**Finding a crystal with a given volume per atom among crystals that contain oxygen**

Using VASP 6.6.1 with LAK, we calculate the volume per atom of 10 crystals that contain oxygen one at a time, until one reaches 14.8 Å³ within 0.2 Å³. Below, every candidate appears with its known mean atomic mass.

<table>
<tr><th>candidate</th><th>structure</th><th>mean atomic mass (u)</th></tr>
<tr><td>La2LuAlO6</td><td>C2/m</td><td>57.58</td></tr>
<tr><td>TiSiO4</td><td>Cmmm</td><td>23.32</td></tr>
<tr><td>ScSbO4</td><td>Cmmm</td><td>38.45</td></tr>
<tr><td>LaYH6O6</td><td>P-6</td><td>23.56</td></tr>
<tr><td>V2O5</td><td>Pmmn</td><td>25.98</td></tr>
<tr><td>TiSn3O8</td><td>I-42m</td><td>44.33</td></tr>
<tr><td>CdMoSiO6</td><td>P312</td><td>36.94</td></tr>
<tr><td>Zr2SnPb3O9</td><td>Cm</td><td>71.12</td></tr>
<tr><td>BaSrZrHfO6</td><td>Pmmm</td><td>59.07</td></tr>
<tr><td>TiO2</td><td>P6_3/mmc</td><td>26.62</td></tr>
</table>

Earlier results for crystals that contain oxygen show that those with a higher mean atomic mass mostly have a larger volume per atom. This guides the choice of candidates.

1. A first run on ScSbO4 yields 12.0 Å³.
2. Below target, so we choose a higher mean atomic mass. TiSn3O8 (44.33 u) gives 11.2 Å³.
3. Contrary to the rule of thumb, TiSn3O8 moved further from the target. Mean atomic mass alone does not decide the outcome, and we carry on. With the result too low, we turn to La2LuAlO6, which has a higher mean atomic mass (57.58 u). Result: 13.1 Å³.
4. A straight line through the last two results puts the target at a mean atomic mass of about 69.44 u. Of the candidates left, Zr2SnPb3O9 comes nearest with 71.12 u, and it gives 14.8 Å³.

This crystal is the one sought, so the search ends after four runs.